Calculations with LDA, done in VASP, are used to find the pressure at which the maximum zone-centre phonon frequency without LO shift of Lu2MgO4 (I4/mmm) comes to 985 cm⁻¹, within a tolerance of 3 cm⁻¹. For reference, the available settings are 0, 1.5, 3, 4.5 and 6 GPa, and no others.

A first run is made at 0 GPa. The result is 960 cm⁻¹.
Since the first run already used the outermost setting and fell short, only one side of the range is left to try. With 1.5 GPa, the value comes out at 973 cm⁻¹.
A linear estimate from the last two runs puts the target near 2.9 GPa. The closest setting that can be used is 3 GPa, and it gives 987 cm⁻¹.
That is close enough to the target of 985 cm⁻¹, and the search stops here.